**Screening crystals that contain niobium for a target bulk modulus**

The question is which of 11 crystals that contain niobium has a bulk modulus of 290.5 GPa, within 6.0 GPa. I answer it by calculating the candidates one after another with PET-OMAD-S in UPET.

Here are the known values of the formation energy for the candidates, taken from earlier calculations.

| candidate | formation energy (eV/atom) |
|---|---|
| NbMo2 (CdI2 type) | −0.07 |
| Hf3Nb2Al3 (P6_3/mcm) | −0.32 |
| NbWC (Pmn2_1) | −0.35 |
| TaNb2WGe4 (R3m) | 0.11 |
| Zr2NbCN2 (P3m1) | −1.49 |
| TaNb2Al2W3 (C2) | −0.10 |
| TiTaNbC3 (I4mm) | −0.80 |
| Ta3NbV2N6 (P321) | −1.24 |
| Ta3Nb3GaPt (R3) | −0.32 |
| TiTaNbN3 (Amm2) | −1.47 |
| TaNb (CsCl type) | 0.00 |

To choose the next candidate, I relied on earlier results for crystals that contain niobium: in these, a higher formation energy mostly comes with a lower bulk modulus.

The first calculation, for TaNb, gives 159.7 GPa. The value is too low. So the next pick is Ta3NbV2N6, whose formation energy is lower, at −1.24 eV/atom. It gives 293.7 GPa. I therefore ended the search here, since this is the crystal I set out to find.